Which of 9 crystals of space group R3m that contain phosphorus has an effective hole mass of 0.25 mₑ, to within 0.01 mₑ? Each candidate is calculated in turn with PBE+D3(BJ) in CP2K. Before these calculations, the structures had been relaxed using PBE.

The band gap of each candidate, known from earlier calculations, is listed below.

```
candidate	band gap (eV)
GaAlP2	1.6
Al2AsP	1.5
AlGa3In3P7	0.7
Al3In2As3P2	0.7
Al3Ga2AsP4	1.2
Al5Sb2P3	0.5
Al2In3P5	1.2
Al3In4P7	1.2
GaIn4P5	0.3
```

In earlier results for crystals of space group R3m that contain phosphorus, those with a larger band gap have mostly had a larger effective hole mass. This trend, which holds for crystals of space group R3m that contain phosphorus, is used to guide the choice.

The first calculation, for Al2AsP, gives an effective hole mass of 0.28 mₑ.

This is too high, so a crystal with a smaller band gap is tried next: Al3Ga2AsP4, whose band gap is 1.2 eV. It gives 0.26 mₑ.

With this result the crystal sought has been found, and the search ends.